Which of 12 crystals of space group Cm has a mean nearest-neighbour distance of 2.4371 Å, within 0.0300 Å? To find out, the mean nearest-neighbour distance is calculated with r2SCAN in VASP, one candidate at a time.

The mean atomic mass of every candidate is already known and listed below.

| candidate | mean atomic mass (u) |
|---|---|
| Sc2Al3InCd3O12 | 38.80 |
| Zn4CdSeS4 | 58.11 |
| KTlAg6Se4 | 100.55 |
| Si4GeSnC6 | 31.31 |
| CdHg3Te3Se | 146.99 |
| Cd3HgTe3Se | 124.95 |
| Al3In2SbAs4 | 73.20 |
| Cd6TeS5 | 80.20 |
| AlIn2BAs4 | 70.89 |
| Mg5CdSe4S2 | 51.16 |
| Si2Sn3 | 82.46 |
| Hf2WMoO10 | 56.91 |

Among crystals of space group Cm, a higher mean atomic mass has mostly gone with a larger mean nearest-neighbour distance in earlier results, and the search uses this to pick candidates.

The first candidate is KTlAg6Se4, with a mean nearest-neighbour distance of 2.7490 Å. That is too high, so the next candidate should have a lower mean atomic mass: AlIn2BAs4, at 70.89 u. It gives 2.3270 Å. A straight-line estimate from the last two runs calls for a mean atomic mass of around 78.63 u. Next comes Cd6TeS5, the nearest remaining candidate at 80.20 u, which gives 2.5704 Å. A linear estimate from the last two results points to a mean atomic mass near 75.10 u. The closest remaining candidate is Al3In2SbAs4, with 73.20 u, and its result is 2.5172 Å. After four runs, the search stops here. The pattern in the data, together with the rule behind the search, places the wanted mean atomic mass somewhere between 70.89 u and 73.20 u. None of the remaining candidates lies in that interval, and the best result so far is 2.5172 Å, for Al3In2SbAs4.